The task: find the biaxial strain in the (10-10) plane at which ZnCdSn2O6 (R3) has a minimum direct gap of 1.413 eV, within 0.002 eV. We use LDA in GPAW for each run. Keep the available settings in mind. They are -1.5, -0.75, 0, +0.75 and +1.5 %, and nothing in between.

The first try is at +1.5 %, and it gives 1.302 eV. The first run sat at one end of the settings, and the value was too low. There is nowhere to go but the other way. So the next run uses 0 %, which gives 1.406 eV. That step went the right way, but not far enough. The next run is at -1.5 %, further on. It gives 1.412 eV. That falls within the tolerance. We are done after three runs.